For ZrHfTi2N4 (Cmmm), the biaxial strain in the (001) plane is to be found at which the volume per atom equals 11.588 Å³ to within 0.030 Å³. The question is answered by calculations with PBE, using Quantum ESPRESSO 7.5. No settings other than 0, +1.5, +3 and +4.5 % were considered in the calculations.

First, a run at 0 % is performed, giving 10.902 Å³. The next run used +3 %, which gave 11.359 Å³. This setting was chosen on the side indicated by physics, since stretching a crystal usually gives it more volume and the preceding value was too low. A linear estimate through the last two results gives about +4.5 %. The closest available setting, +4.5 %, is used next and yields 11.597 Å³. The deviation from the target is within the tolerance. The search was therefore closed.